For ZrSiC2 (P6_3mc), the strain along [0001] under uniaxial stress giving a volume per atom of 13.069 Å³ within 0.006 Å³ is located with PBEsol calculations in VASP. Only -1, -0.5, 0, +0.5 and +1 % are supported as settings for new runs.

The first run, at 0 %, gives 13.133 Å³. It is known that stretching a crystal usually gives it more volume. With the current value too high, -1 % was therefore chosen next, and 13.069 Å³ was obtained. This result lies within the tolerance of the target value, so no further runs were made.